## The strain along [0001] under uniaxial stress required for a chosen maximum zone-centre phonon frequency without LO shift in Cu (hcp)

The maximum zone-centre phonon frequency without LO shift of Cu (hcp) depends on the strain along [0001] under uniaxial stress. We seek the setting that gives 293 cm⁻¹, within 1 cm⁻¹, using calculations with LDA in SIESTA 5.4.2. The admissible settings for a run are -1.6, -0.8, 0, +0.8 and +1.6 %. No other values can be treated.

We begin at -1.6 %, which yields 301 cm⁻¹.

The first run was made at the extreme setting, and the value obtained is too high. Only settings on one side remain, so 0 % is taken next. It gives 289 cm⁻¹.

From a linear estimate based on the last two runs, the target should be reached at about -0.53 %. The run at -0.8 %, the nearest possible setting, gives 293 cm⁻¹.

The result therefore meets the target within the tolerance. In total, three runs were needed.